Question: which of 10 crystals of space group Pmn2_1 has a bulk modulus of 39.91 GPa, within 7.00 GPa? We calculate the bulk modulus with PET-MAD-S 1.6 in UPET, one candidate at a time.

Earlier calculations give the volume per atom for each candidate, as follows.

| candidate | volume per atom (Å³) |
|---|---|
| TaNbO4 | 11.8 |
| ZrHfSi2 | 17.3 |
| Ag3AsSe4 | 25.2 |
| IrAsS | 17.0 |
| CdPbTe2 | 32.7 |
| TaIrSi2 | 14.3 |
| Ti2SiSn | 17.7 |
| In3AsP2 | 26.6 |
| RuWCN | 10.4 |
| RuWP2 | 14.0 |

In earlier results for crystals of space group Pmn2_1, volume per atom and bulk modulus mostly move in opposite directions: a larger volume per atom, a lower bulk modulus. That tells us where to look. The first run, for In3AsP2, gives 61.58 GPa. Above target. Next is CdPbTe2, with a larger volume per atom of 32.7 Å³. Result: 36.04 GPa. This is the crystal that was sought, with a value matching 39.91 GPa.